**Finding the share of Cu replaced by Ag at which CdCu2GeTe4 (Fmm2) reaches a target band gap**

Target: a band gap of 0.630 eV ± 0.002 eV for CdCu2GeTe4 (Fmm2). Runs with HSE06 in VASP 6.6.1 vary the share of Cu replaced by Ag until the target is met. A prior relaxation with PBEsol supplies the structures used here. Runs are possible only at 0, 25, 50, 75 and 100 %.

At 100 %, the first result is 0.521 eV. The first run sits at an end of the available range, and its value is too low. This leaves settings on one side only. The next run uses 50 % and gives 0.572 eV. The last step helped but did not go far enough. We push on to 0 %, which gives 0.629 eV. The value falls within the tolerance. No further run is needed.